## MoS2 (P6_3/mmc): finding the strain along [1-100] under uniaxial stress that gives a chosen minimum direct gap

I looked for the strain along [1-100] under uniaxial stress at which MoS2 (P6_3/mmc) has a minimum direct gap of 1.681 eV, allowing 0.007 eV either way, and used PBE+D3(BJ) in the unnamed code for every run. Runs can be done at 0, +0.75, +1.5 and +2.25 % and at no other setting.

I started at +2.25 %, which gave 1.601 eV. Starting from the extreme setting gave a result below the target, so there was only one direction left to go. I moved to +0.75 %, and the result was 1.668 eV. The last step went the right way but not far enough, so I went on to 0 %. It gave 1.701 eV. No setting met the tolerance. The target of 1.681 eV lies between the results for 0 % and +0.75 %, which are neighbouring settings, but neither result is close enough. The closer of the two is +0.75 %, at 1.668 eV. A straight line between the two results reaches the target at about +0.45 %.